The question for Sn (I4_1/amd) is this: at which pressure does its electron–phonon coupling constant come to 0.62, within 0.01? Calculations with PBEsol in the unnamed code will tell us. Here the choice is limited: a run can be performed at 0, 2, 4, 6 and 8 GPa, and at no other setting.

The search opens with a run at 8 GPa, which gives 0.53. The first run was made at one end of the range of settings, and its value came out too low. Only settings on one side of it are left to try, so we turn next to 6 GPa, which gives 0.57.

The straight line through the two most recent runs crosses the target at about 3.5 GPa. Taking the closest available setting, 4 GPa, we find 0.62. Since this is within the tolerance of the target, the search ends at this point.